# Screening crystals that contain platinum for a target density

We search 11 crystals that contain platinum for a density of 12.02 g/cm³, within 0.40 g/cm³, with one PW91 calculation in SIESTA per candidate.

Known values of mean atomic mass for the candidates are given below.

| candidate | structure | mean atomic mass (u) |
|---|---|---|
| AgPt3 | Cu3Au type | 173.28 |
| MnPt3 | Cu3Au type | 160.04 |
| PtSi | Pnma | 111.58 |
| PtMoSi | half-Heusler | 106.37 |
| PdPtIr2Si2Ge2 | Pm | 110.92 |
| Ni2PdPtSi4 | Pm | 66.40 |
| AlCu9Pt2 | P4/mmm | 82.42 |
| Al4Ni3Pt | R3 | 59.89 |
| AlNiCuPt | F-43m | 86.08 |
| Ga4NiCu4Pt | P4mm | 78.68 |
| LaZnPt2 | P4/mmm | 148.61 |

For crystals that contain platinum, earlier results indicate that the density is mostly higher where the mean atomic mass is higher. This guides the choice.

We start with PtMoSi, whose density comes out as 10.13 g/cm³. This is too low, so a crystal with a higher mean atomic mass follows: PdPtIr2Si2Ge2 (110.92 u), which gives 11.70 g/cm³. This is the crystal sought, and the search ends.